## Finding the share of Si replaced by Sn that gives Si3Ge3N8 (Pm) a chosen lattice parameter a

For Si3Ge3N8 (Pm), the question is which share of Si replaced by Sn gives a lattice parameter a of 8.258 Å within 0.030 Å. It is answered with PBEsol calculations, run in the unnamed plane-wave code. For this question the available settings are 0, 33.3, 66.7 and 100 %. No other values can be computed.

At 33.3 %, the first run yields 8.068 Å. This lies below the target. To see which way the value moves, a second run is made at 100 %, which gives 8.426 Å.

Drawing a straight line through the two latest points puts the target at roughly 69 %. At 66.7 %, the nearest available setting, the result is 8.254 Å. The result lies within the tolerance, and the search stops here.